Calculations with PBE0@PBE in GPAW were used to establish at which biaxial strain in the (0001) plane the band gap of SrAlSiH (P3m1) comes to 1.772 eV, with a tolerance of 0.008 eV. All structures were relaxed beforehand with PBEsol, and these geometries were kept for the present calculations. The runs are restricted to the settings -2.25, -1.5, -0.75 and 0 %.

An initial calculation at 0 % resulted in 1.611 eV. The first run was made at the extreme end of the available settings, and its result was too low. Only settings on one side therefore remain, and -1.5 % was taken next. It gave 1.712 eV. Joining the last two results by a straight line puts the target at roughly -2.39 %. At -2.25 %, the nearest available setting, the result was 1.769 eV. The required value of 1.772 eV is reproduced within the tolerance. No further settings were tried.